We look for the biaxial strain in the (001) plane at which SrTiO3 (cubic perovskite) has a mean nearest-neighbour distance of 2.091 Å. A difference of 0.002 Å is allowed. The runs use PET-OMAD-S in UPET. Only a fixed set of settings can be used. These are -2, -1, 0, +1 and +2 %.

We begin with -2 % and obtain 2.077 Å. So far the result is too low. Because stretching a crystal usually moves its atoms apart, the next setting is 0 %. It gives 2.106 Å.

The linear estimate from the last two runs is about -1.0 %. The closest setting we can use is -1 %. There the result is 2.091 Å. It is within the tolerance. So three runs were enough to reach the target.